Which of 11 single layers that contain selenium comes to an ionisation energy of 5.383 eV, within 0.040 eV, was determined through successive PBE+D3 calculations in GPAW 26.7.0, one candidate per run. The underlying structures are those obtained from an earlier relaxation with PBE+D3(BJ).

Values of the band gap from earlier calculations are available for all candidates and are given in the table.

```
candidate    band gap (eV)
InCuP2Se6              0.6
Bi2Se3                 0.9
GaIn2Se3               1.6
BiSbTeSe2              1.0
As2Se3                 0.8
ZnSe                   2.4
BiSb3Te5Se             0.7
GaSe                   2.1
Sb4Te3Se3              0.4
Bi2Sb2Te5Se            0.8
Sb2Se3                 0.9
```

Earlier results for single layers that contain selenium show that those with a larger band gap mostly have a higher ionisation energy, and this trend guided the choice. The first candidate is InCuP2Se6, whose ionisation energy comes out as 4.995 eV. The result lies below the target, and the search moves to a larger band gap. For BiSbTeSe2 (1.0 eV) the calculation yields 5.401 eV. This crystal is therefore the one that was sought, and the search ended there.